The task in this entry is to find, among 9 crystals that contain sulfur, one whose volume per atom is 19.5 Å³ within 0.3 Å³. Each candidate is calculated separately with PET-MAD-S 1.6 in UPET. Each candidate's mean atomic mass is given below. These values are known before the search starts.

```
candidate          mean atomic mass (u)
TaPbS2 (P6_3/mmc)                113.07
Hf2S3O (P2_1)                     78.19
Pb2SeS (P4/nmm)                  131.36
CdHgSeS (R3m)                    106.01
Mg4CdSe4S (Imm2)                  55.76
Al2CdS4 (spinel)                  42.09
MgCd3S4 (Amm2)                    61.22
Cd8Se3S5 (Pm)                     81.03
HfS2 (Pa-3)                       80.87
```

In earlier results for crystals that contain sulfur, crystals with a higher mean atomic mass mostly had a larger volume per atom. I rely on this when picking the next candidate.

The first candidate is MgCd3S4, and its volume per atom comes out as 24.7 Å³.

Since the result lies above the target, I choose a candidate with a lower mean atomic mass. It is Al2CdS4 (42.09 u), and the result is 19.5 Å³.

This is the crystal I was looking for.